The pressure is sought at which the density of SiGe (Pmma) reaches 3.997 g/cm³, within 0.010 g/cm³. This is answered by calculations with PBEsol in GPAW. Runs are possible only at 0, 1.5, 3 and 6 GPa.

The search is started at 0 GPa. The result is 3.900 g/cm³. The present value is too low. The side to search is set by a known relation: pressure raises the density. Accordingly 1.5 GPa is used. It yields 3.969 g/cm³. The last change helped, but not enough. So the search goes further, to 3 GPa. There, 4.035 g/cm³ is found. Between 1.5 GPa and 3 GPa, no further settings are available. The target of 3.997 g/cm³ falls between their results, but neither is within the tolerance. The closer value, 3.969 g/cm³, is given by 1.5 GPa. By a straight line between the two results, the target would be reached at about 2.1 GPa.

A summary of every run is given in the following table, in the order of calculation.

| pressure (GPa) | density (g/cm³) |
|---|---|
| 0 | 3.900 |
| 1.5 | 3.969 |
| 3 | 4.035 |